Finding the pressure at which TaNb4N5 (C2/m) has a desired lattice parameter c

This study addressed the pressure required for a lattice parameter c of 7.634 Å in TaNb4N5 (C2/m), within 0.002 Å. The lattice parameter c was calculated with MACE-MPA-0 using MACE. Only the settings 0, 5, 10 and 15 GPa were available for the calculations.

The first run, at 0 GPa, gave 7.674 Å. The result was too high, so the next setting was taken on the side indicated by the relation that pressure usually shortens the lattice parameters. 5 GPa was then calculated, giving 7.638 Å. Since the last change was in the correct direction but too small, we continued to 15 GPa and obtained 7.604 Å. Since the target fell between the values obtained at 5 GPa and 15 GPa, an intermediate run at 10 GPa followed and yielded 7.633 Å. The result was accordingly accepted as matching the target of 7.634 Å, and the search was stopped.